Runs with LDA in GPAW are used to determine the pressure at which Ge3SnSe3S (Pm) has a band gap of 0.387 eV, within 0.020 eV. These calculations start from structures that had already been relaxed with rev-vdW-DF2. The settings open to calculation are limited to 0, 1, 2 and 4 GPa.

A first run at 0 GPa yields 0.605 eV. A value above the target from the first run, taken at an end of the range, leaves only one direction open. Next in that direction is 2 GPa, with a result of 0.392 eV. This meets the target within the tolerance, so the search is complete after two runs.